Searching crystals of space group Pmm2 for a target minimum direct gap

Which of 13 crystals of space group Pmm2 has a minimum direct gap of 0.91 eV, within 0.10 eV? Each candidate is calculated in turn. The calculations use r2SCAN in VASP 6.6.1.

Earlier calculations give the formation energy of each candidate. The table lists them.

```
candidate     formation energy (eV/atom)
LiTi2AlO6                         -2.948
Al4Sb3P                           -0.334
LiHf2AlO6                         -3.181
Al4SbAsP2                         -0.546
Ta2O5                             -3.073
K2TaNbO6                          -2.888
CdPbSeS                           -0.563
Sc3Al2GaN6                        -1.538
Mg2Cd2Te2SeS                      -0.956
Ta3NbO10                          -3.034
ScCuSeS                           -1.250
LiZr2AlO6                         -3.098
KLaHf2O6                          -3.649
```

Among crystals of space group Pmm2, a higher formation energy mostly goes with a smaller minimum direct gap. Earlier results show this. The choice of candidate follows from it. A first calculation for LiTi2AlO6 gives 3.41 eV. Too high. The next pick is Al4Sb3P, whose formation energy is higher, at -0.334 eV/atom. The result is 0.97 eV. That is the crystal looked for. No further candidates are needed.